The task is to find which of 8 crystals of space group Imm2 that contain selenium has a volume per atom of 29.971 Å³, to within 0.400 Å³. The volume per atom is calculated for one candidate at a time with PBE in the unnamed plane-wave code. The mean atomic mass of each candidate is already known and is listed below.

<table>
<tr><th>candidate</th><th>mean atomic mass (u)</th></tr>
<tr><td>PbSe</td><td>143.09</td></tr>
<tr><td>Zn2Be3Se5</td><td>55.27</td></tr>
<tr><td>Be3TeSe2</td><td>52.10</td></tr>
<tr><td>Be3Te2Se</td><td>60.20</td></tr>
<tr><td>Cd3SeS2</td><td>80.05</td></tr>
<tr><td>Zn2BeSe3</td><td>62.78</td></tr>
<tr><td>ZnCd2SeS2</td><td>72.22</td></tr>
<tr><td>Be3Se2S</td><td>36.17</td></tr>
</table>

In crystals of space group Imm2 that contain selenium, earlier calculations show the volume per atom tending to be larger when the mean atomic mass is higher. Candidates are chosen with this in mind.

The first candidate is Zn2Be3Se5, with a volume per atom of 19.668 Å³. The value falls short of the target. We therefore moved to Cd3SeS2, whose mean atomic mass is higher at 80.05 u, and obtained 27.254 Å³. Next comes PbSe, chosen for its higher mean atomic mass of 143.09 u because the last result was too low, and it yields 41.076 Å³. Outcome: no match found. The guiding rule, taken together with the results so far, places the mean atomic mass of the required crystal between 80.05 u and 143.09 u. No untried candidate lies in that interval. Closest result recorded: Cd3SeS2, with 27.254 Å³.